Our target is a lattice parameter c of 5.59 Å for Al2CoNi (P4/mmm), within 0.01 Å. We vary the pressure and calculate each setting with LDA in the unnamed plane-wave code. Here the calculation accepts only a few settings, namely 0, 4, 8, 12 and 16 GPa.

Our first setting is 0 GPa. It gives 5.70 Å. The value so far is too high. Since pressure usually shortens the lattice parameters, we move to 4 GPa, which gives 5.66 Å. The last two runs, joined by a straight line, put the target at about 11.0 GPa. We take 12 GPa as the nearest setting and find 5.58 Å. This result meets the target within the tolerance, and the search ends.